# Controlling the density of Y2VPO8 (I-4m2) with the biaxial strain in the (001) plane

Our aim is a density of 4.29 g/cm³ for Y2VPO8 (I-4m2), within 0.01 g/cm³, by choosing the biaxial strain in the (001) plane. We find the right setting through PET-OMat-S calculations done with UPET. Only the following settings can be computed: -3, -2, -1 and 0 %.

Our starting point is 0 %. There the result is 4.12 g/cm³.
We know that stretching a crystal usually lowers its density. With the current value too low, this points to -1 % as the next setting, and the run there gives 4.18 g/cm³.
Fitting a straight line to the last two points, we expect the target at roughly -2.8 %. The closest available choice, -3 %, yields 4.30 g/cm³.
This is within the tolerance, so the search ends here.